Matching a specified ionisation energy among films that contain scandium

Objective: identify which of 10 films that contain scandium has an ionisation energy of 3.34 eV, within 0.07 eV. The ionisation energy is calculated for one candidate at a time with r2SCAN in VASP. Structural relaxation was performed separately, with PBE. The candidates and their band gap, as obtained in earlier calculations:

| candidate | crystal structure | film | band gap (eV) |
|---|---|---|---|
| Sc3Al2GaN6(11-20) | – | 9 Å, Ga at the surface | 1.24 |
| Sc3Al2InN6(11-20) | – | 9 Å, In at the surface | 0.68 |
| ScN(110) | rock salt | 11.2 Å | 0.23 |
| ScB2N3(110) | C2/m | 7.6 Å | 2.53 |
| Sc2InN3(001) | – | 14 Å, In at the surface | 0.58 |
| Sc3Al2BN6(11-20) | – | 9 Å, B at the surface | 1.11 |
| YScN2(110) | P4/mmm | 14.2 Å | 0.45 |
| Y3Sc2InN6(010) | – | 7 Å, Y at the surface | 1.18 |
| Sc2Se3(010) | Pnma | 5.7 Å | 1.60 |
| Sc2Al3GaN6(100) | C2/m | 13.6 Å | 1.12 |

For films that contain scandium, earlier results indicate that band gap and ionisation energy mostly rise together: a larger band gap goes with a higher ionisation energy. This relation is used to select candidates.

The search begins with Sc2Al3GaN6(100), which gives 3.87 eV. The value is too high. Sc3Al2InN6(11-20), with its smaller band gap of 0.68 eV, is calculated next and yields 3.87 eV. Above target. Selecting a smaller band gap: ScN(110), band gap 0.23 eV, result 3.31 eV. The result agrees with the target of 3.34 eV within the tolerance. This crystal is therefore the one sought, found after three runs.